Finding the right biaxial strain in the (110) plane for a chosen minimum direct gap in SiO2 (P4_12_12)

We look for the biaxial strain in the (110) plane that gives SiO2 (P4_12_12) a minimum direct gap of 5.583 eV, within 0.006 eV. Each run is an LDA calculation in Quantum ESPRESSO 7.5. Runs were possible at a fixed set of settings only. These were 0, +1, +2 and +3 %.

The first run is at +3 %. It gives 5.470 eV. A value that is too low at an end of the range leaves just one direction to go. So the search moves to +1 %. This run gives 5.542 eV.

Fitting a straight line to the last two runs gives about -0.1 %. So the next run is at 0 %. It gives 5.581 eV. The target is reached, and the search ends after three runs.